### Screening crystals of space group I4/mmm that contain nitrogen for a given basal-plane product of resistivity and mean free path

Calculations with r2SCAN in the unnamed plane-wave code search 12 crystals of space group I4/mmm that contain nitrogen for a basal-plane product of resistivity and mean free path of 5.119 ×10⁻¹⁶ Ω m², within 0.100 ×10⁻¹⁶ Ω m². One candidate is calculated at a time. The following table shows the volume per atom for each candidate, taken from earlier calculations.

\begin{tabular}{lr}
\hline
candidate & volume per atom (Å³) \\
\hline
TiNb2CN2 & 10.6 \\
LaN2 & 14.5 \\
ZrNb2CN2 & 11.4 \\
Ti2MoCN2 & 9.8 \\
ZrTi2N3 & 10.5 \\
Ti2MoN3 & 9.7 \\
HfNb2CN2 & 11.3 \\
Zr2HfN3 & 11.9 \\
Ti3CN2 & 9.7 \\
HfTi2CN2 & 10.6 \\
Zr2TiN3 & 11.3 \\
Zr3CN2 & 12.4 \\
\hline
\end{tabular}

Earlier results for crystals of space group I4/mmm that contain nitrogen show that those with a larger volume per atom mostly have a larger basal-plane product of resistivity and mean free path. This trend guided the choice of candidates. Ti2MoCN2 is calculated first. Its basal-plane product of resistivity and mean free path comes out as 5.563 ×10⁻¹⁶ Ω m². The value is too high. The search moves to a smaller volume per atom. Ti2MoN3, with 9.7 Å³, gives 5.106 ×10⁻¹⁶ Ω m². This is the crystal that was looked for. No further crystals were checked.